This search looks for the strain along [100] under uniaxial stress at which the transverse strain of FeRu (P4/mmm) comes to 0.287 %, within 0.030 %. Each run uses SevenNet-l3i5 in SevenNet 0.13.0. Only the values -1, -0.5, +0.5 and +1 % can be sampled in the calculations.

The first run, at +1 %, gives -0.282 %. The value is too low at this point. We moved to +0.5 %, since a crystal that is stretched in one direction usually shrinks across it. The new value is -0.142 %. From a straight line through the last two points, the target lies at about -1.03 %. The run at -1 % gives 0.290 %. This meets the target of 0.287 % within the tolerance. The search ends.